**Search over the strain along [0001] under uniaxial stress for a target mean nearest-neighbour distance of Hg4Te2SeS (P3m1)**

The question addressed here was at which strain along [0001] under uniaxial stress the mean nearest-neighbour distance of Hg4Te2SeS (P3m1) would equal 2.744 Å to within 0.001 Å. It was answered with PBE calculations in SIESTA 5.4.2. The grid of settings comprised 0, +0.8, +1.6 and +2.4 % only.

The initial setting was 0 %, giving 2.735 Å. The result was too low. It is known that stretching a crystal usually moves its atoms apart. The search therefore moved to +1.6 %, and this run gave 2.741 Å. A straight line through the last two runs reached the target at about +2.40 %. The nearest available setting was +2.4 %, which gave 2.745 Å. This lay close enough to the target of 2.744 Å, and the search stopped after three runs.

Each calculation reported in this section appears in the table below, in the order in which it was run.

```
strain (%)  mean nearest-neighbour distance (Å)
0                                         2.735
1.6                                       2.741
2.4                                       2.745
```